Ionisation energy across films that contain sodium

Which of 13 films that contain sodium has an ionisation energy of 4.47 eV, within 0.20 eV? Candidates are calculated one at a time with HSE06@PBE in GPAW. Before these calculations, all crystal structures had been relaxed with PBEsol.

Earlier calculations already give the band gap of every candidate, listed below.

| candidate | crystal structure | film | band gap (eV) |
|---|---|---|---|
| NaBiSe2(11-20) | R3m | 4.9 Å | 2.08 |
| KNaF2(11-20) | R-3m | 3.5 Å | 6.95 |
| NaLiS2(010) | C2/m | 11.4 Å | 2.21 |
| Na2CdCl4(010) | Pbam | 11.8 Å | 5.23 |
| NaBr(001) | rock salt | 11.9 Å | 5.41 |
| Na3LiS4(11-20) | P-6m2 | 4.3 Å | 2.78 |
| Na2PS3(110) | C2/m | 5.6 Å | 4.08 |
| NaLiAl2O4(010) | C2/m | 4.3 Å | 4.06 |
| BaNaBi(10-10) | P-62m | 14.8 Å | 0.81 |
| Na3AgO2(111) | – | 13 Å, Ag at the surface | 1.53 |
| Na2Zn2S3(010) | P2_1/c | 7.1 Å | 3.49 |
| Na2SO4(001) | Fddd | 12.3 Å | 6.63 |
| Na4HgP2(11-20) | R-3m | 7.5 Å | 1.12 |

Guiding the choice: in earlier results for films that contain sodium, those with a larger band gap mostly had a higher ionisation energy.

KNaF2(11-20) is calculated first and gives 7.91 eV. Above target, so the next pick is Na3LiS4(11-20), whose band gap, 2.78 eV, is smaller. Result: 4.56 eV. This is the crystal we were looking for, so the search stops here.